This section records a search for the biaxial strain in the (001) plane that brings the density of ZrTi3Si3Ge (Pm) to 5.31 g/cm³, with a tolerance of 0.01 g/cm³. All runs use PET-OMat-S in UPET 0.3.1. Calculations are available only at the following settings: -4.5, -3, -1.5 and 0 %.

The first setting tried is 0 %, and the value there is 5.08 g/cm³.

The next run uses -3 % and gives 5.23 g/cm³. This choice follows from the value so far being too low, since stretching a crystal usually lowers its density.

Drawing a straight line through the last two results gives about -4.6 % for the target. The run is made at -4.5 %, the nearest available setting, and yields 5.31 g/cm³.

As this falls within the tolerance, the search is complete.